## Finding the biaxial strain in the (001) plane that gives Ga3AlN4 (P-43m) a chosen volume per atom

Calculations with PET-MAD-S 1.6+D3(BJ) in UPET determine the biaxial strain in the (001) plane that brings the volume per atom of Ga3AlN4 (P-43m) to 10.980 Å³ within 0.020 Å³. Only the settings -0.8, 0, +0.8 and +1.6 % are available for runs.

First run at 0 % gives 11.034 Å³. It is known that stretching a crystal usually gives it more volume. With the value too high, this favours -0.8 %, which gives 10.950 Å³. No setting meets the target of 10.980 Å³. The neighbouring settings -0.8 % and 0 % bracket it, but neither is within tolerance. Closest is -0.8 % with 10.950 Å³. A linear interpolation reaches the target at about -0.51 %.